At which biaxial strain in the (001) plane does Mn6PtRuN2 (P4/mmm) reach a strain normal to the plane of −1.0 %, within 0.1 %? This is determined by calculations with MACE-MPA-0 in MACE. Runs exist for -1.5, -0.75, +0.75 and +1.5 % only. Other settings are not covered.

At −1.5 %, the first calculation yields 1.0 %. The current value is too high. Since a crystal that is stretched in a plane usually gets thinner across it, the next setting is +0.75 %, which gives −0.5 %.

A straight line through the last two runs reaches the target at about +1.50 %. The nearest available setting is +1.5 %, which gives −1.0 %. This value meets the target within the tolerance, and the search is finished after three runs.